This section describes a search for the strain along [100] under uniaxial stress that brings the density of NbOsO4 (Cmmm) to 8.470 g/cm³, with a tolerance of 0.004 g/cm³. All runs use r2SCAN in VASP. No setting other than -1, 0, +1 and +2 % can be used in a run.

The initial setting is 0 %, for which the calculation gives 8.446 g/cm³.

The value obtained so far is too low. Since stretching a crystal usually lowers its density, the next run is made with −1 %, which gives 8.472 g/cm³. This result is accepted as within the tolerance, and the search is concluded.